The task is to find the strain along [110] under uniaxial stress giving HfO2 (P4_2/mnm) a band gap of 6.947 eV, to within 0.009 eV. Runs are done with GLLB-SC in GPAW. Relaxation of the structures was done earlier, with PBEsol. The available settings are limited to 0, +1, +2 and +3 %.

The first result, at 0 %, is 7.009 eV.

Since the first run, at an extreme setting, came out too high, settings on only one side are left. Next: +1 %, giving 6.948 eV.

This is within tolerance of the target, so the search ends.